Which of 10 crystals of space group Amm2 that contain nitrogen has an effective electron mass of 0.527 mₑ, within 0.010 mₑ? The effective electron mass is calculated for one candidate at a time with r2SCAN+D3(BJ) in VASP. Earlier calculations give the following minimum direct gaps for the candidates.

| candidate | minimum direct gap (eV) |
|---|---|
| B2PN | 1.4 |
| Al3PN2 | 1.1 |
| Al3B5N8 | 3.1 |
| GaBAsN | 2.0 |
| InB5P3N3 | 0.7 |
| AlBAsN | 2.7 |
| InBAsN | 1.3 |
| GaB5P3N3 | 0.8 |
| B3PN2 | 1.2 |
| AlB5P3N3 | 0.8 |

The choice is guided by earlier results for crystals of space group Amm2 that contain nitrogen, in which the effective electron mass is mostly larger where the minimum direct gap is larger.

For B3PN2, the first candidate, the effective electron mass comes out as 0.266 mₑ.

Too low, so the search turns to a larger minimum direct gap, choosing AlBAsN (2.7 eV), which gives 0.521 mₑ.

This crystal meets the criterion, and the search concludes after two runs.